Which strain along [110] under uniaxial stress gives W7Mo (P-4m2) a uniaxial stress of 4.478 GPa? We accept results within 0.900 GPa. The calculations use VASP with PBEsol. Only a fixed set of settings can be used. These are -3, -1.5, +1.5 and +3 %.

We begin with -1.5 % and obtain -4.776 GPa. From physics we know that more stretching needs more tensile stress. The current value is too low, so we move to +3 %. The result is 8.532 GPa. A straight line through the last two runs reaches the target at about +1.6 %. The nearest available setting is +1.5 %. It gives 4.417 GPa. The value matches 4.478 GPa within the tolerance, and no further run is needed.